Which strain along [010] under uniaxial stress gives NiPtSi2 (Pmn2_1) a transverse strain of -0.99 %, within 0.10 %? We answer this with PBE calculations in VASP. Here the calculation accepts only a few settings, namely -3, -1.5, +1.5 and +3 %.

Our first setting is -3 %. It gives 1.06 %. The value so far is too high. Since a crystal that is stretched in one direction usually shrinks across it, we move to +1.5 %, which gives -0.49 %. A straight line through the last two runs reaches the target at about +3.0 %. The nearest available setting is +3 %, which gives -1.00 %. We are now within the tolerance, so no further run is needed. The search takes three runs in total.